At which biaxial strain in the (100) plane does the band gap of Na2CO3 (C2/m) reach 3.45 eV, within 0.02 eV? Calculations with LDA in GPAW answer this. PBE provides the relaxed crystal structures that these calculations start from. Only the settings 0, +1.2, +2.4 and +3.6 % are available for a run, and the search stays within them.

At 0 %, the first calculation yields 3.57 eV. The search starts at the end of the available range, but the value there is too high. As a result, every remaining candidate lies on one side, and +2.4 % comes next. It yields 3.42 eV. Since the results at 0 % and +2.4 % bracket the target, we try +1.2 %, which lies between them, and obtain 3.50 eV. Neither +1.2 % nor +2.4 % reaches the target within the tolerance, although their results lie on either side of 3.45 eV, and no setting exists between them. The search therefore reports +2.4 %, the closer of the two, with 3.42 eV. Connecting the two results by a straight line gives about +1.9 % for the target.